Using r2SCAN+rVV10 in VASP 6.6.1, we look for the biaxial strain in the (0001) plane that brings the density of GaInTeSe (P-3m1) to 5.427 g/cm³, with a tolerance of 0.010 g/cm³. The available settings are limited to -1, 0, +1 and +2 %.

We start at +1 % and get 5.351 g/cm³. Our current value is too low, and stretching a crystal usually lowers its density. The search therefore moves to -1 %, which gives 5.506 g/cm³. A linear estimate from the last two runs points to about 0.0 %. The nearest setting we can use is 0 %, and it gives 5.426 g/cm³. This lies within the tolerance around the target of 5.427 g/cm³, and the search stops after three runs.

The following table gathers every run described so far, listed in the order they were made.

| strain (%) | density (g/cm³) |
|---|---|
| 1 | 5.351 |
| -1 | 5.506 |
| 0 | 5.426 |